Here I look among 14 crystals that contain cadmium for one with an effective hole mass of 1.070 mₑ within 0.040 mₑ, calculating each candidate in turn with PBEsol in Quantum ESPRESSO 7.5. From earlier calculations, the candidates have the following band gaps.

```
candidate   structure  band gap (eV)
K2CdCl2F2      I4/mmm           3.44
MgZn3CdSe5       Imm2           1.15
Zn5Cd2Se7         R3m           0.71
Zn6Cd2SeS7         Cm           1.39
ZnCd5SeS5          P2           0.97
CdF2           P3_121           2.10
CsCdP3O6           R3           3.16
Cd3SeS2         I-4m2           0.74
MgZn4CdO6          R3           0.86
MgZn2CdS4          Pm           1.77
MgCd3Te4        P-43m           1.04
Cd3Se2S          Imm2           0.57
Ca2CdC3N6        C2/m           2.92
Ta2CdO6          C2/m           3.67
```

In earlier results for crystals that contain cadmium, the effective hole mass is mostly larger when the band gap is larger. This tells me which candidate to try.

1. I start with MgCd3Te4, whose effective hole mass comes out as 0.210 mₑ.
2. Too low. I move to a larger band gap and choose CsCdP3O6 (3.16 eV), which gives 1.099 mₑ.

This crystal is the answer, and I need no further candidates.